Selecting a crystal from films that contain nitrogen by its ionisation energy

An ionisation energy of 6.3 eV, within 0.1 eV, is the target. The 14 candidates are films that contain nitrogen, and each is calculated individually with PBEsol in VASP 6.6.1.

The candidates are listed below together with their mean nearest-neighbour distance. Each value is taken from earlier calculations.

| candidate | crystal structure | film | mean nearest-neighbour distance (Å) |
|---|---|---|---|
| AlGaPN(11-20) | P3m1 | 3.5 Å | 1.919 |
| GaAlN2(010) | Pmc2_1 | 5.4 Å | 1.832 |
| NaNO2(010) | Imm2 | 13.5 Å | 1.549 |
| Sc3In2N5(010) | Immm | 6.9 Å | 2.233 |
| Sc2InN3(001) | Immm | 14.4 Å | 2.175 |
| AlIn2Sb2N(11-20) | P3m1 | 8.3 Å | 2.345 |
| Hf2SN2(11-20) | P6_3/mmc | 5.3 Å | 2.138 |
| Sc3AlN4(11-20) | R-3m | 6.2 Å | 2.002 |
| Sc4AlN5(010) | Immm | 8.9 Å | 2.139 |
| AlGaAsN(11-20) | P3m1 | 7.0 Å | 2.012 |
| Al2GaN3(010) | Imm2 | 9.4 Å | 1.858 |
| InN(110) | zinc blende | 5.3 Å | 2.088 |
| ScGaN2(11-20) | P3m1 | 10.1 Å | 1.946 |
| K4C4S3N4O(010) | – | 13 Å, O at the surface | 1.696 |

Earlier results for films that contain nitrogen show that those with a larger mean nearest-neighbour distance mostly have a lower ionisation energy. This guides the choice of candidates.

AlGaAsN(11-20) is calculated first. The result is 4.9 eV.

A result that is too low calls for a smaller mean nearest-neighbour distance. The candidate K4C4S3N4O(010) has 1.696 Å. It yields 5.7 eV.

Being below the target, this calls for a candidate with a smaller mean nearest-neighbour distance. NaNO2(010), at 1.549 Å, gives 6.3 eV.

This value is within the tolerance. The search thus ends after three runs with this crystal.